Selection from films that contain cadmium on the basis of work function

A crystal with a work function of 4.525 eV, within 0.060 eV, was searched for among 12 films that contain cadmium. To this end, the work function was computed with Quantum ESPRESSO 7.5, using PBE, for one candidate at a time.

Values of the mean nearest-neighbour distance are available from earlier calculations for all candidates and are collected in the following table.

```
candidate,crystal structure,film,mean nearest-neighbour distance (Å)
ScCd3(0001),P6_3/mmc,4.9 Å,2.99
Na2CdPb(110),F-43m,5.3 Å,3.11
CdRh2Pb3(110),Fmm2,7.5 Å,2.78
Al5Cd(001),P2/m,21.6 Å,2.87
Zr2Cd3Ir3(111),–,"9 Å, Cd at the surface",2.69
Cd2CuAuPb2(110),F222,7.1 Å,2.77
MgCd(110),Pmma,5.5 Å,2.96
Cd2Pb3(0001),–,"15 Å, Cd at the surface",3.46
Ca4CdAgSi2(010),–,"8 Å, Cd at the surface",2.85
CdCo2Si(110),P4/mmm,7.9 Å,2.42
LiCdNi2P2(100),–,"8 Å, Cd at the surface",2.35
Sc2Hf3Cd3(0001),–,"10 Å, Cd at the surface",3.00
```

Earlier results for films that contain cadmium show that those with a larger mean nearest-neighbour distance mostly have a smaller work function. This trend was used to guide the choice of candidates.

1. The search was started with Ca4CdAgSi2(010), giving 2.922 eV.
2. Since the value fell short of the target, LiCdNi2P2(100), with a smaller mean nearest-neighbour distance of 2.35 Å, was calculated next, yielding 4.533 eV.

Agreement within the tolerance was thereby obtained, and the search among the crystals was ended after two runs.